We seek the strain along [100] under uniaxial stress at which MnCoNi2 (Pmmm) has a density of 9.09 g/cm³, to within 0.01 g/cm³. The density is calculated with PBEsol using VASP. Consider only -2.4, -1.6, -0.8 and 0 %, since runs at any other setting are not possible here.

At 0 %, the calculation yields 9.01 g/cm³.

The current result is too low. It is known that stretching a crystal usually lowers its density. The search therefore moves to -0.8 %, which gives 9.05 g/cm³.

A straight line through the last two runs reaches the target at about -1.60 %. The nearest available setting is -1.6 %, which gives 9.09 g/cm³.

This meets the target of 9.09 g/cm³ within the tolerance. The search ends after three runs.